## Finding the biaxial strain in the (0001) plane that gives TiNbAlC (P-6m2) a target volume per atom

We look for the biaxial strain in the (0001) plane at which TiNbAlC (P-6m2) has a volume per atom of 13.648 Å³, within 0.020 Å³, and run LDA calculations in VASP to find it. For this question, the data set offers runs at -0.8, 0, +0.8 and +1.6 % and nowhere else.

At +1.6 %, the first calculation yields 13.939 Å³. The value so far is too high. Since stretching a crystal usually gives it more volume, the search moves to +0.8 %, which gives 13.802 Å³. A straight line through the last two runs reaches the target at about -0.10 %. The nearest available setting is 0 %, which gives 13.658 Å³. That matches the target of 13.648 Å³ within the tolerance, and the search ends after three runs.

Here, in chronological order, are all the runs covered above.

| strain (%) | volume per atom (Å³) |
|---|---|
| 1.6 | 13.939 |
| 0.8 | 13.802 |
| 0 | 13.658 |